The target is a formation energy of -2.9113 eV/atom, with a tolerance of 0.0400 eV/atom, among 12 crystals of space group Pc that contain oxygen. Each candidate is calculated in turn with PBEsol in the unnamed code.

Listed below is the volume per atom of the candidates, as found in earlier calculations.

| candidate | volume per atom (Å³) |
|---|---|
| Y3InO6 | 13.438 |
| SnSiO4 | 16.705 |
| TaAlO4 | 9.712 |
| YIn3O6 | 12.695 |
| GeSnO4 | 16.853 |
| TiNbO4 | 11.057 |
| ZrSnO4 | 11.751 |
| TiVO4 | 10.040 |
| HfVO4 | 10.424 |
| HfTiO4 | 10.728 |
| WMoO4 | 10.939 |
| ZrVO4 | 10.512 |

Guided by earlier results for crystals of space group Pc that contain oxygen, the search assumes that a larger volume per atom mostly means a higher formation energy.

1. The first candidate is GeSnO4, and its formation energy comes out as -1.4951 eV/atom.
2. Since the value is above the target, a candidate with a smaller volume per atom is chosen: ZrVO4, at 10.512 Å³. Its result is -2.9191 eV/atom.

Here the search is complete. This is the crystal that matches -2.9113 eV/atom.